# Mean nearest-neighbour distance among crystals of three elements

Which of 15 crystals of three elements has a mean nearest-neighbour distance of 2.104 Å, within 0.030 Å? The mean nearest-neighbour distance is calculated for one candidate at a time, with rev-vdW-DF2 in VASP.

The candidates and their known mean atomic mass are listed here.

```
candidate  structure  mean atomic mass (u)
GaB4As5          R3m                 48.76
SnSeS             Pc                 76.58
FePSe3          C2/m                 64.75
VWS4           P-6m2                 60.50
HfSiC2         P-6m2                 57.65
ZnCdSe2         P4mm                 83.93
AsSI            Pnma                 77.96
Hg2Sb2O5       P-3m1                 80.52
WMoN2       P6_3/mmc                 76.95
NbPtTe4         P2/m                133.06
YTaSe4         P-6m2                 97.62
Sn2OF2          C2/m                 58.28
Nb2CuRu       P4/mmm                 87.61
Mo3SnTe8       P-6m2                118.95
Nb2TeS3         P3m1                 68.27
```

The rule for crystals of three elements is simple. A higher mean atomic mass mostly comes with a larger mean nearest-neighbour distance. So mean atomic mass guides the search. We begin with VWS4 and get 2.383 Å. This is too high, so we need a lower mean atomic mass. GaB4As5 has 48.76 u. Its result is 2.111 Å. This is the crystal we were looking for.